For LaYAl2O6 (R32), the biaxial strain in the (0001) plane is sought at which the band gap comes to 4.39 eV (within 0.01 eV). Calculations with LDA in Quantum ESPRESSO 7.5 were used for this. Geometries were taken from a previous relaxation with PBE. Runs can only be performed at the following settings: -2.4, -1.6, -0.8 and 0 %.

A first calculation was made at 0 %, giving 4.50 eV.

A result that is too high at the edge of the range leaves only one direction open. Accordingly, −0.8 % was chosen next, giving 4.49 eV.

Moving in the same direction, a run at −1.6 % was made, since the last step did not go far enough. It yields 4.44 eV.

From a straight line through the two most recent results, the target should be met near −2.40 %. The run was made at −2.4 %, the nearest possible setting, giving 4.39 eV.

The run at −2.4 % gives 4.39 eV, which is within the tolerance. The search is therefore complete after four runs.